## Selecting from crystals that contain tungsten by effective hole mass

We are given 14 crystals that contain tungsten. We look for one whose effective hole mass equals 0.543 mₑ to within 0.100 mₑ. Each candidate is calculated separately with PBEsol in VASP. Earlier calculations provide one number per candidate, the band gap. The table shows them.

```
candidate	band gap (eV)
Ag2WSnO6 (R-3)	1.685
GaCuW2O8 (C2/c)	0.796
AlInCu2W4O16 (C2)	0.807
SrWS4 (I4_1/a)	1.094
W3SeO12 (R-3)	1.814
Li2TiWO6 (R3)	3.595
W3MoSe12 (P4)	0.379
Al3In3WO12 (R3)	2.793
ScInCu2W4O16 (C2)	0.824
Na2WSnO6 (R-3)	2.858
SrMnWO6 (P312)	1.611
WS3 (P4/ncc)	0.915
WTeO6 (R-3)	1.851
WTeO6 (R32)	1.702
```

Among crystals that contain tungsten, a larger band gap mostly goes with a larger effective hole mass. This is known from earlier results. It helps us choose the next candidate.

A first calculation for WTeO6 (R-3) yields an effective hole mass of 4.517 mₑ.

That value is too high. A smaller band gap should help, so we try GaCuW2O8 (0.796 eV). The result is 1.984 mₑ.

Too high. Next comes W3MoSe12, with a smaller band gap of 0.379 eV. It yields 0.603 mₑ.

The tolerance is met. We have found the crystal after three runs.